The longitudinal speed of sound of crystals that contain hafnium and the choice of one crystal to match a target

We searched among 12 crystals that contain hafnium for one with a longitudinal speed of sound of 6.72 km/s, within 0.07 km/s, calculating the longitudinal speed of sound of one candidate at a time with MACE-MPA-0 in MACE.

The mean atomic mass of each candidate was already known and was listed in the table below.

| candidate | mean atomic mass (u) |
|---|---|
| Hf2SiGeO8 (I-4) | 49 |
| Hf2TiCrN4 (P2/m) | 64 |
| HfAl2GeO6 (P4/mmm) | 40 |
| HfTaSi2 (Pmmm) | 104 |
| Hf3AlC2 (P6_3/mmc) | 98 |
| Hf3V2N5 (Immm) | 71 |
| NaHf2BiO6 (R3) | 68 |
| HfTaNbN3 (I4mm) | 82 |
| Hf3Nb2SiN6 (P-3m1) | 69 |
| LuHf2NbO8 (Cmm2) | 63 |
| Hf4TiCN4 (R3m) | 83 |
| Zr3Hf3O2 (P1) | 105 |

For crystals that contain hafnium, earlier results indicated that a higher mean atomic mass mostly went with a lower longitudinal speed of sound. We used this to choose among the candidates.

The search started with Zr3Hf3O2. Its longitudinal speed of sound was 4.84 km/s. The value lay below the target, so the search moved to a lower mean atomic mass. For Hf2SiGeO8, with 49 u, the calculation gave 6.67 km/s. With the value inside the tolerance around the target of 6.72 km/s, this crystal was the answer, found after two runs.